## A search of crystals of four elements for a prescribed longitudinal speed of sound

The target is a longitudinal speed of sound of 7.2 km/s, with a tolerance of 0.1 km/s, and the candidates are 10 crystals of four elements. Their longitudinal speed of sound is calculated individually with MACE-MPA-0 in MACE. The mean nearest-neighbour distance of each candidate is known from earlier calculations and is listed in the following table.

| candidate | structure | mean nearest-neighbour distance (Å) |
|---|---|---|
| MgHgSi2S6 | R3 | 2.3461 |
| Al3SbAsP | Pmm2 | 2.4425 |
| YAl3PN3 | Cm | 1.9856 |
| Ti2VW3N6 | Imm2 | 2.1297 |
| Zn4Te2SeS | R3m | 2.5077 |
| KHf2TiO6 | C2/m | 2.0703 |
| Zn4SiGe3O12 | R3 | 1.8955 |
| K2TlBi3S6 | C2/m | 2.9557 |
| NiPd3Pt4Si8 | Pm | 2.4163 |
| LaScB2Se6 | R-3 | 2.1431 |

The selection relies on a trend found earlier for crystals of four elements: a larger mean nearest-neighbour distance mostly accompanies a lower longitudinal speed of sound. Zn4SiGe3O12 is calculated first and gives 7.4 km/s. Being above the target, the result points to a crystal with a larger mean nearest-neighbour distance. For YAl3PN3, with 1.9856 Å, the calculation gives 7.8 km/s. The result for YAl3PN3 moved away from the target, contrary to the rule of thumb, so the mean nearest-neighbour distance alone does not determine the outcome. The search continues. Since the value is too high, the search moves to a larger mean nearest-neighbour distance and takes Ti2VW3N6 (2.1297 Å), which yields 7.1 km/s. Since this crystal matches the target of 7.2 km/s, the search concludes with it.